I looked for the thickness of a film with (110) faces at which the band gap of Na2S (antifluorite) comes to 3.38 eV, within 0.01 eV, using HSE06@PBE in GPAW. The crystal structures had been relaxed with LDA before these calculations. We can only run the calculations at 6.8, 11.3, 15.8 and 20.3 Å.

At 6.8 Å, the first run gives 3.05 eV.

With the first run at the limit of the range giving a value that was too low, every remaining setting lies on one side of it. Next in line was 11.3 Å, which gave 3.26 eV.

The value moved toward the target but did not reach it. At 20.3 Å, further along, it is 3.37 eV.

This meets the target of 3.38 eV within the tolerance, and the search stops after three runs.

All runs described above are listed below in the order they were made.

| thickness (Å) | band gap (eV) |
|---|---|
| 6.8 | 3.05 |
| 11.3 | 3.26 |
| 20.3 | 3.37 |